Runs with PBEsol in Quantum ESPRESSO determine at which strain along [0001] under uniaxial stress the uniaxial stress of ZrTaC2 (R-3m) comes to 8.32 GPa, within 0.90 GPa. Only the settings -2, -1, +1 and +2 % are accessible to the calculations.

We start at −1 % and obtain −4.49 GPa. The result so far is too low. The search continues on the side indicated by the fact that more stretching needs more tensile stress, with +2 % giving 8.64 GPa. The result meets the target of 8.32 GPa within tolerance, so the search stops here, after two runs. Between the runs, the interpolated setting for exactly 8.32 GPa is about +1.93 %.